## Search over pressure for the volume per atom of MnNiSi (P6_3/mmc)

Sought: the pressure that gives MnNiSi (P6_3/mmc) a volume per atom of 10.784 Å³ ± 0.020 Å³. Method: PBEsol. Program: VASP. Calculations are available only at 0, 1.5, 3 and 6 GPa.

At 0 GPa, the calculation yields 11.114 Å³. It is known that pressure lowers the volume per atom. As the value so far is too high, the search continued with 3 GPa. The result was 10.949 Å³. A straight line through the last two runs reaches the target at about 6.0 GPa. The nearest available setting is 6 GPa, which gives 10.793 Å³. This satisfies the tolerance for the target value 10.784 Å³, and the search ends after three runs.